### Finding the pressure that gives NaLaHf2O6 (P4/mmm) a target volume per atom

Here we search for the pressure that brings the volume per atom of NaLaHf2O6 (P4/mmm) to 13.593 Å³ within 0.030 Å³, using PBE in Quantum ESPRESSO. Only 0, 3, 6 and 9 GPa can be chosen as settings for a run.

The first run, at 9 GPa, gives 13.186 Å³.

At this point the value is too low. Recall that pressure lowers the volume per atom. Following this, we move to 3 GPa, which gives 13.611 Å³. This is close enough to 13.593 Å³, so the search is complete after two runs.